To find which of 15 crystals that contain selenium reaches a transverse speed of sound of 1.453 km/s (within 0.050 km/s), I calculated candidates one after the other using r2SCAN in the unnamed code.

Earlier calculations already give the volume per atom of every candidate, listed below.

```
candidate            volume per atom (Å³)
OsTeSe (Pmn2_1)                    20.897
TiZnCu2Se2S2 (Fmm2)                20.307
Sn4TeSe2S5 (Cm)                    25.971
ScSe (rock salt)                   20.354
Pb4TeSe3 (R3m)                     31.428
In2CuAsSe2 (I-4m2)                 25.892
GaInAg2Se4 (I-4)                   26.453
FeTeSe (Pmn2_1)                    18.823
SnPb3Se4 (Cmmm)                    28.949
NaSbSe2 (R-3m)                     25.839
PtSe2 (Pa-3)                       19.738
MgCdSeS (Pmm2)                     25.694
Zn3CdSeS3 (Amm2)                   21.731
MgCd5Se3S3 (P3m1)                  26.626
In2TeSe (P4/mmm)                   27.826
```

Earlier results for crystals that contain selenium show that those with a larger volume per atom mostly have a lower transverse speed of sound, so I used that to guide the choice.

The first candidate was SnPb3Se4, and its transverse speed of sound came out as 1.994 km/s. The value was above the target. Going to a larger volume per atom meant Pb4TeSe3, at 31.428 Å³, which gave 1.427 km/s. That matches the target of 1.453 km/s, so the search among the crystals ended here after two runs.